At which biaxial strain in the (100) plane does the volume per atom of Sn (I4_1/amd) come to 27.073 Å³, within 0.030 Å³? Calculations with HSE06, run in the unnamed plane-wave code, are used to answer this. Runs are restricted to the settings -0.8, 0, +0.8 and +1.6 %.

At +0.8 %, the first result is 27.489 Å³.

So far the result is too high. It is known that stretching a crystal usually gives it more volume. The next setting was therefore 0 %, which gave 27.346 Å³.

The last step went the right way, but not far enough. Further on, −0.8 % gives 27.077 Å³.

With 27.077 Å³ at −0.8 %, the target of 27.073 Å³ is reached. Total: three runs.